# Screening crystals that contain tellurium for a target density

Out of 16 crystals that contain tellurium, we want the one with a density of 3.126 g/cm³, within 0.100 g/cm³. Calculations use PBE in the unnamed code and treat one candidate at a time.

Below is the mean atomic mass of each candidate, known before the search starts.

```
candidate     structure  mean atomic mass (u)
Y4Sb2Te3          P-43m                   109
Sc2Ge3Te3Se3       C2/m                    84
AlInHgTe2Se2         C2                   108
Zn2CdTe3          I-4m2                   104
Hg5Te2S3            R3m                   135
HgSnPb4Te6        P-3m1                   159
Cd5Te4S              Cm                   110
Ca2YInTe5          P2_1                   102
Pt3Te4Se2            Cm                   139
Zn4Cd4Te7S           Cm                   102
Na4MgTe2Cl2      I4/mmm                    49
MgZnCdTe3          P3m1                    97
NaBiTeS            Pmm2                    98
Sn4Te2SeS5           Cm                    81
InTe          rock salt                   121
Pb6TeSe5           P3m1                   147
```

Among crystals that contain tellurium, a higher mean atomic mass has so far mostly gone with a higher density. This guides the choice of the next candidate. For HgSnPb4Te6, the first crystal we calculate, the density is 7.816 g/cm³. That is too high, so the next candidate has a lower mean atomic mass: Sn4Te2SeS5, with 81 u. It gives 4.867 g/cm³. The value exceeds the target, so Na4MgTe2Cl2, with a lower mean atomic mass of 49 u, comes next and gives 3.091 g/cm³. This crystal matches the target of 3.126 g/cm³, and the search ends after three runs.